The goal is a density of 6.6 g/cm³ for PbSe (rock salt), give or take 0.1 g/cm³. The question is what share of Pb replaced by Ge gets there. We use PBEsol calculations in VASP 6.6.1 to find out. Runs were possible at a fixed set of settings only. These were 0, 25, 50, 75 and 100 %.

At 50 %, the calculation gives 7.2 g/cm³. The result is above the target. We need a second point to learn the direction. At 0 %, we get 8.4 g/cm³. A linear estimate from the last two results points to about 75 %. We run the closest setting, 75 %, and get 6.6 g/cm³. The value is within the tolerance. No further runs are needed.

The following table gathers the runs described above, in the order they were done.

```
share replaced (%)  density (g/cm³)
50                              7.2
0                               8.4
75                              6.6
```